# Locating the pressure that yields a desired lattice parameter c for TiPbTeO2 (I4mm)

Using VASP with PBEsol, we search for the pressure that brings the lattice parameter c of TiPbTeO2 (I4mm) to 11.81 Å within 0.06 Å. No setting other than 0, 5, 10 and 20 GPa can be sampled.

The search begins at 0 GPa, with a result of 13.00 Å. 5 GPa is chosen next because the value is too high and pressure usually shortens the lattice parameters. This run gives 12.63 Å. Linear estimation from the two latest runs gives about 16.1 GPa. The nearest available setting is 20 GPa, which returns 11.84 Å. The result is close enough to the target of 11.81 Å, so no further runs are needed.